Al (fcc): density against share of Al replaced by In

Task: find the share of Al replaced by In at which Al (fcc) has a density of 2.62 g/cm³, within 0.20 g/cm³. The runs use PBEsol in VASP. Runs are possible only at 0, 25, 50, 75 and 100 %.

The calculation at 25 % comes first. It gives 4.38 g/cm³. Too high, and one run gives no direction. A second run follows at 0 %. It gives 2.76 g/cm³. This meets the target 2.62 g/cm³. No further runs are needed.